### Determination of the strain along [11-20] under uniaxial stress at which ZrHfNbN3 (P-3m1) attains a specified uniaxial stress

This entry documents a search for the strain along [11-20] under uniaxial stress at which ZrHfNbN3 (P-3m1) attains a uniaxial stress of 3.11 GPa (tolerance 0.60 GPa), using PBE in VASP. Calculations are available only at the following settings: -2, -1, +1 and +2 %.

The search begins at -2 %, where the result is -6.59 GPa. As more stretching needs more tensile stress, and the value obtained so far was too low, the search continued with +1 %. The result was 2.82 GPa. This is within the tolerance, and the search ends here.